Goal: find the shear strain ε_xz at which the energy above the undeformed crystal of Sc (hcp) reaches 1.8 meV/atom, within 0.2 meV/atom. Calculations with PBE in the unnamed plane-wave code. The available settings are +0.29, +0.57, +0.86, +1.14, +1.43, +1.71 and +2 %, and no others can be run.

The starting run, at +0.57 %, yields 0.3 meV/atom. Current result: too low. Because the energy rises as the crystal is deformed further, +0.86 % is the setting to try next. The run gives 0.7 meV/atom.

Still short of the target. Further on, at +1.43 %: 1.9 meV/atom. Close enough to the target of 1.8 meV/atom. Search finished.